The density of HfTiCN (P4/mmm) as a function of biaxial strain in the (001) plane

For HfTiCN (P4/mmm), the biaxial strain in the (001) plane is sought at which the density equals 9.813 g/cm³ within a tolerance of 0.030 g/cm³. The density is calculated with PBE using CP2K 2026.2. Calculations are available only at -2, -1, 0, +1 and +2 %.

At +1 %, the starting point, the calculation gives 9.359 g/cm³.

The value obtained so far is too low. Since stretching a crystal usually lowers its density, the next setting is -1 %, which gives 9.659 g/cm³.

A straight line through the two most recent results suggests the target near -2.0 %. The closest available setting is at -2 %, and there the value is 9.817 g/cm³.

This lies within the tolerance, and no further runs are required.